### Finding the pressure that gives TiC (rock salt) a chosen volume per atom

Using PBEsol in Quantum ESPRESSO, we search for the pressure at which the volume per atom of TiC (rock salt) comes to 9.79 Å³, allowing a deviation of 0.02 Å³. The setting must come from the list 0, 3, 6 and 12 GPa, as these are the only values at which a run is possible.

At 0 GPa, the starting point, the calculation yields 9.89 Å³.
The value so far is too high. Since pressure lowers the volume per atom, the next run moves to 6 GPa, which gives 9.68 Å³.
The last two runs, joined by a straight line, point to roughly 2.9 GPa. We choose 3 GPa, the nearest available setting, and find 9.78 Å³.
The value falls within the tolerance, which concludes the search.